**Pressure of EuO (rock salt) as a function of biaxial strain in the plane normal to [001]**

The aim is to find the biaxial strain in the plane normal to [001] at which EuO (rock salt) has a pressure of 9.7 GPa, within 0.2 GPa. The pressure is calculated with PBEsol in the unnamed plane-wave code. Calculations are available only at -4.11, -4, +0.83 and +1.85 %.

The search begins at −4.11 %, with a result of 10.0 GPa. So far the value is too high. The next setting, +0.83 %, is chosen on the side indicated by the fact that stretching a crystal lowers the pressure in it, and it gives −1.4 GPa. A straight line through the last two runs reaches the target at about −3.98 %. The nearest available setting is −4 %, which gives 9.6 GPa. With 9.6 GPa at −4 %, the target of 9.7 GPa is met after three runs.